At what strain along [100] under uniaxial stress does the Fermi velocity of TiCu (P4/nmm) reach 3.83 ×10⁵ m/s, within 0.01 ×10⁵ m/s? Calculations with PBE in VASP answer this. Calculations can be done for -1.6, -0.8, 0, +0.8 and +1.6 % and for no other setting.

A first calculation at -0.8 % gives 3.81 ×10⁵ m/s. That is too low. One run does not show which way to go, so we try 0 %. This gives 3.79 ×10⁵ m/s.

A straight line through the last two runs reaches the target near -1.60 %. The nearest available setting is -1.6 %, which gives 3.83 ×10⁵ m/s. With 3.83 ×10⁵ m/s, the run at -1.6 % meets the target of 3.83 ×10⁵ m/s. In total, three runs were needed.